**Screening crystals of space group P4/mmm for a target minimum direct gap**

Target: a minimum direct gap of 2.104 eV, within 0.100 eV, among 9 crystals of space group P4/mmm. Each candidate is calculated in turn using PW91 in PySCF. The crystal structures had been relaxed beforehand with PBEsol. The candidates are listed below with their mean atomic mass, which is already known.

| candidate | mean atomic mass (u) |
|---|---|
| Ba2ZrSnO6 | 58 |
| Sr2HfSnO6 | 57 |
| HfTi2Pb3O9 | 69 |
| Ba2TiSnO6 | 54 |
| ZrTi2Pb3O9 | 64 |
| TiSnPb2O6 | 68 |
| Sr2ZrHfO6 | 54 |
| Cs2SnPbI6 | 135 |
| Tl2SnPbI6 | 150 |

The choice is guided by earlier results for crystals of space group P4/mmm: where the mean atomic mass is higher, the minimum direct gap is mostly smaller.

The search starts with HfTi2Pb3O9, which gives 1.620 eV. The last result is too low, so a crystal with a lower mean atomic mass comes next: Ba2TiSnO6, at 54 u. It gives 2.078 eV. That matches the target of 2.104 eV within the tolerance, so this is the crystal looked for, found after two runs.